The aim is to find, among 12 crystals of space group P-3m1 that contain carbon, one whose mean nearest-neighbour distance comes to 2.35 Å, within 0.02 Å. I ran PBE in GPAW 26.7.0 for one candidate at a time.

The table below gives the known mean atomic mass of every candidate.

```json
[
  {"candidate": "Hf2TaC3", "mean atomic mass (u)": 95.66},
  {"candidate": "Cs2PdC2", "mean atomic mass (u)": 79.25},
  {"candidate": "MgB2C2", "mean atomic mass (u)": 13.99},
  {"candidate": "ZrTa2C3", "mean atomic mass (u)": 81.53},
  {"candidate": "K2PdC2", "mean atomic mass (u)": 41.73},
  {"candidate": "Nb2WC3", "mean atomic mass (u)": 67.61},
  {"candidate": "NbAl4C4", "mean atomic mass (u)": 27.65},
  {"candidate": "Na2PdC2", "mean atomic mass (u)": 35.28},
  {"candidate": "Li2PdC2", "mean atomic mass (u)": 28.86},
  {"candidate": "Hf3Nb3Al2C4", "mean atomic mass (u)": 76.35},
  {"candidate": "Rb2PdC2", "mean atomic mass (u)": 60.28},
  {"candidate": "ZrAl4C4", "mean atomic mass (u)": 27.47}
]
```

Earlier results show that, among crystals of space group P-3m1 that contain carbon, a higher mean atomic mass mostly goes with a larger mean nearest-neighbour distance. This guided which candidate I tried next. The search began with K2PdC2, which gave a mean nearest-neighbour distance of 2.12 Å. The result was below the target, so the next run was Hf3Nb3Al2C4, with its higher mean atomic mass of 76.35 u. It gave 2.34 Å. This crystal is the one I was looking for, so the search ends here.